At which strain along [001] under uniaxial stress does the transverse strain of AlIn3Cu4O8 (P2/m) come to −0.218 %, within 0.040 %? Calculations with PBEsol in VASP 6.6.1 give the answer. Keep in mind that runs exist for -1, -0.5, +0.5 and +1 % only.

We start at +1 %, which gives −0.408 %. The value so far is too low. Since a crystal that is stretched in one direction usually shrinks across it, the next run moves to +0.5 %, which gives −0.204 %. The result lies within the tolerance, and no further runs are needed. An interpolation between the runs suggests that exactly −0.218 % corresponds to about +0.534 %.